**Search among crystals that contain sulfur for a target density**

We search 11 crystals that contain sulfur for a density of 4.9 g/cm³ within 0.1 g/cm³. The density of each candidate is calculated separately with PBEsol in VASP. The candidates and their known mean atomic masses are listed below.

| candidate | structure | mean atomic mass (u) |
|---|---|---|
| Na2MgSnSe3S | Cm | 57 |
| Zr2SiGeS8 | Pmmm | 45 |
| Mg3PbSe2S2 | Cmmm | 63 |
| KLi2CuS2 | P-6m2 | 30 |
| WMoS4 | Cmmm | 68 |
| SeS | P4/mmm | 56 |
| Cd2Sn2TeSe2S | Pmm2 | 97 |
| LiTi2S4 | spinel | 33 |
| TiAu4S4 | I-42m | 107 |
| HgSn4S5 | I4/mmm | 84 |
| HfSnS4 | I-4 | 71 |

For crystals that contain sulfur, earlier results link the mean atomic mass to the density. Those with a higher mean atomic mass mostly have a higher density. The search makes use of this trend.

Starting with TiAu4S4, the result is 8.6 g/cm³. The value lies above the target. The next choice is SeS, with a lower mean atomic mass of 56 u. It gives 4.8 g/cm³. This crystal meets the target within the tolerance. The search is complete.